Calculations at the vdW-DF3-opt1 level in Quantum ESPRESSO were used to locate the pressure at which Y2TaN3O (Immm) attains a lattice parameter a of 3.83 Å, to within 0.01 Å. Runs can be carried out only at 0, 5, 10 and 15 GPa, with no intermediate settings.

A first calculation at 0 GPa gives a value of 3.88 Å. So far the value is too high. It is known that pressure usually shortens the lattice parameters, and the search therefore continues with 10 GPa, for which we obtain 3.83 Å. The result lies close enough to 3.83 Å to fall within the tolerance, and no further runs are needed.